**Effect of strain along [11-20] under uniaxial stress on the band gap of CaCN2 (R-3m)**

The aim is to find the strain along [11-20] under uniaxial stress at which the band gap of CaCN2 (R-3m) reaches 4.748 eV, within 0.002 eV. This is determined by calculations with HSE06@PBE in GPAW 26.7.0. The crystal structures were relaxed beforehand with PBE, a different method from the one used for these values. The admissible settings for a run are limited to -2.4, -1.2, 0, +1.2 and +2.4 %.

The initial run is made at 0 % and gives 4.741 eV. This value is too low, and a single run does not show which way to go. A second run is therefore made at +1.2 %, giving 4.686 eV. Since the last step went in the wrong direction, the setting is moved to the other side, to -1.2 %, giving 4.753 eV. The target value, 4.748 eV, falls between the results for -1.2 % and 0 %, which are neighbouring settings. Neither result lies within the tolerance, and the search therefore found no suitable setting. The setting -1.2 % comes closest, with 4.753 eV, and a linear estimate places the target near -0.7 %.